A search among crystals that contain cadmium for a prescribed formation energy

Sequential r2SCAN calculations in VASP are used to identify, among 12 crystals that contain cadmium, a crystal with a formation energy of -2.06 eV/atom within 0.07 eV/atom. For each candidate, the mean nearest-neighbour distance is available from earlier calculations and is given in the table below.

```json
[
  {"candidate": "Sc4ZnCdO8", "structure": "F-43m", "mean nearest-neighbour distance (Å)": 2.09},
  {"candidate": "ZnCd4Se5", "structure": "I-4m2", "mean nearest-neighbour distance (Å)": 2.60},
  {"candidate": "BeCdSeS", "structure": "Pmm2", "mean nearest-neighbour distance (Å)": 2.29},
  {"candidate": "Li2CdSnS4", "structure": "I-42m", "mean nearest-neighbour distance (Å)": 2.43},
  {"candidate": "CdHg4Se5", "structure": "Imm2", "mean nearest-neighbour distance (Å)": 2.67},
  {"candidate": "Li2CdPb", "structure": "Heusler", "mean nearest-neighbour distance (Å)": 2.95},
  {"candidate": "Cd2SnPb2Se5", "structure": "R3m", "mean nearest-neighbour distance (Å)": 2.96},
  {"candidate": "Mg3Zn5CdSe9", "structure": "P31m", "mean nearest-neighbour distance (Å)": 2.49},
  {"candidate": "GaCdSbSe", "structure": "R3m", "mean nearest-neighbour distance (Å)": 2.57},
  {"candidate": "MgCd5Te6", "structure": "C2/m", "mean nearest-neighbour distance (Å)": 2.93},
  {"candidate": "MgCdO2", "structure": "Pmmn", "mean nearest-neighbour distance (Å)": 2.14},
  {"candidate": "Cd5HgS6", "structure": "Cm", "mean nearest-neighbour distance (Å)": 2.55}
]
```

For crystals that contain cadmium, a higher formation energy is mostly found together with a larger mean nearest-neighbour distance, according to earlier results. Candidates are chosen accordingly.

The first candidate, CdHg4Se5, gives a formation energy of -0.34 eV/atom. Since the result is too high, the next candidate has a smaller mean nearest-neighbour distance. Sc4ZnCdO8, with 2.09 Å, gives -3.17 eV/atom. A straight line through the last two results places the target at a mean nearest-neighbour distance of about 2.32 Å. The closest remaining candidate is BeCdSeS (2.29 Å), which gives -0.83 eV/atom. A linear estimate in mean nearest-neighbour distance gives about 2.18 Å. The best match left is MgCdO2 (2.14 Å), with -2.08 eV/atom. This is the crystal that was sought, and the search ends.